**BePbAs2 (R3m): adjusting share of As replaced by P to reach a chosen volume per atom**

Task for BePbAs2 (R3m): tune the share of As replaced by P until the volume per atom hits 21.3 Å³, within 0.1 Å³. All runs use PBEsol in the unnamed plane-wave code. We can run the calculations only at 0, 25, 50, 75 and 100 %.

We begin with 25 %, which yields 22.5 Å³.

That is too high, and one run does not show which way to go. A second run at 50 % gives 21.9 Å³.

From the last two runs a straight line gives roughly 75 %. We take 75 % as the nearest setting. Result: 21.3 Å³.

That lies close enough to 21.3 Å³, and the search ends after three runs.